This study searches for the share of P replaced by As that brings the volume per atom of LuScP2 (P4/mmm) to 20.55 Å³, to within 0.09 Å³, using PET-MAD-S 1.6 calculations in UPET. Only the settings 0, 25, 50, 75 and 100 % were available for the runs.

We start at 25 %, where the calculation yields 20.34 Å³. The value is below the target. Since one run alone does not indicate the direction, a second calculation follows at 75 %, yielding 21.21 Å³. The target falls between the values obtained at 25 % and 75 %. A run at 50 %, which lies between them, gives 20.78 Å³. Both neighbouring settings, 25 % and 50 %, miss the tolerance, although the target of 20.55 Å³ lies between their results. The search therefore reports 25 % as the closest, with 20.34 Å³. Interpolating linearly between the two results gives an estimate of about 37 %.

The runs discussed above are summarized below, listed in the sequence in which they were made.

```
share replaced (%)  volume per atom (Å³)
25                                 20.34
75                                 21.21
50                                 20.78
```